The task is to find the biaxial strain in the (001) plane at which LiO8 (C2/m) has a volume per atom of 10.74 Å³, within 0.02 Å³, using PBE+D3(BJ) in VASP. The choice is limited to -1, 0, +1 and +2 %, since runs are possible only there.

The first result, at 0 %, is 10.43 Å³. The value so far is too low. Since stretching a crystal usually gives it more volume, the next setting is +1 %, which gives 10.58 Å³. By a straight line through the last two points the target lies at about +2.1 %. The run at +2 %, nearest to it, gives 10.74 Å³. The search therefore ends, since the result is within the tolerance.